Goal: a transverse speed of sound of 3.36 km/s, within 0.05 km/s, among 11 crystals of the CsCl type. One candidate per run, calculated with optB88-vdW in VASP 6.6.1. Candidates and their known mean atomic mass:

| candidate | mean atomic mass (u) |
|---|---|
| FeRh | 79.4 |
| MnRh | 78.9 |
| AlNi | 42.8 |
| TaMo | 138.4 |
| ScCu | 54.3 |
| ScCd | 78.7 |
| AlCo | 43.0 |
| AlRh | 64.9 |
| MgAg | 66.1 |
| MgAu | 110.6 |
| NbMo | 94.4 |

In earlier results on crystals of the CsCl type, mean atomic masses and transverse speeds of sound mostly move in opposite directions, a higher mean atomic mass going with a lower transverse speed of sound. The search relies on this.

Starting with MnRh, the result is 2.91 km/s. Since the value is too low, the next candidate is ScCu, whose mean atomic mass is lower (54.3 u). Result: 2.73 km/s. The result for ScCu moved away from the target, against the rule of thumb, so mean atomic mass is not all that counts. The search continues. Next, with a lower mean atomic mass: AlNi (42.8 u), giving 3.39 km/s. This crystal is the match, found after three runs.